Searching among crystals that contain tin for a target minimum direct gap

The question in this section is which of 8 crystals that contain tin has a minimum direct gap of 2.2 eV, to within 0.1 eV. The minimum direct gap was calculated one candidate at a time with HSEsol in VASP. Before these calculations, the structures were relaxed using a different method, PBE+D3(BJ).

The following table lists the known mean atomic mass of each candidate.

\begin{tabular}{lrr}
\hline
candidate & structure & mean atomic mass (u) \\
\hline
WSnS4 & P-3m1 & 71.80 \\
ZrSn3Se8 & P-3m1 & 89.93 \\
SnO2 & P6\_3mc & 50.24 \\
GeSn3Se8 & P-3m1 & 88.38 \\
Sn2SeS3 & P3m1 & 68.76 \\
SnS2 & P6\_3mc & 60.94 \\
Sn3Se5S & P3m1 & 87.01 \\
SnSe2 & P6\_3mc & 92.22 \\
\hline
\end{tabular}

The choice of candidates was guided by earlier results for crystals that contain tin, in which a higher mean atomic mass is mostly accompanied by a smaller minimum direct gap.

1. The search started with Sn2SeS3, giving a minimum direct gap of 2.0 eV.
2. The value is below the target, so the next candidate has a lower mean atomic mass. This is SnS2 (60.94 u), which gives 2.2 eV.

This is close enough to 2.2 eV to meet the tolerance, so this crystal is the one that was wanted.